### Which of the point defects in crystals that contain germanium has the wanted maximum gap near the Fermi level

This search looks among 9 point defects in crystals that contain germanium for a maximum gap near the Fermi level of 0.348 eV, within 0.020 eV, calculating one candidate at a time with PBEsol in VASP 6.6.1.

Values of the distance to the site's neighbours from earlier calculations are collected below for all candidates.

| candidate | crystal structure | defect | mean distance to neighbours (Å) |
|---|---|---|---|
| SiGeSn2O8 | Cmmm | Sb-doped, cell of 24 atoms | 2.0606 |
| Ge4SnTe4Se | Cm | Bi-doped, cell of 30 atoms | 2.9369 |
| Si2Ge | P-3m1 | Ga-doped, +1% biaxial strain in the (0001) plane, cell of 24 atoms | 2.4098 |
| CdGeP2 | I-42d | Au-doped, cell of 32 atoms | 2.4220 |
| GeSb2Te3Se | – | As-doped, sheet, cell of 28 atoms | 2.7226 |
| Si3GeC4 | P3m1 | As-doped, cell of 32 atoms | 2.2401 |
| Be2SiGeP4 | I-4 | S-doped, cell of 32 atoms | 2.2646 |
| GeSnO4 | Pmn2_1 | Sb-doped, cell of 24 atoms | 2.0365 |
| GeO2 | P4_2/mnm | Ga-doped, cell of 24 atoms | 1.9521 |

Among point defects in crystals that contain germanium, a larger distance to the site's neighbours has mostly gone with a smaller maximum gap near the Fermi level in earlier results. The search uses this as a guide. The search begins with Sb-doped SiGeSn2O8, which gives 0.755 eV. Ga-doped Si2Ge follows, as its distance to the site's neighbours of 2.4098 Å is larger and the last result was too high. The result is 0.350 eV. This matches the target of 0.348 eV within the tolerance, and after two runs the crystal sought has been found.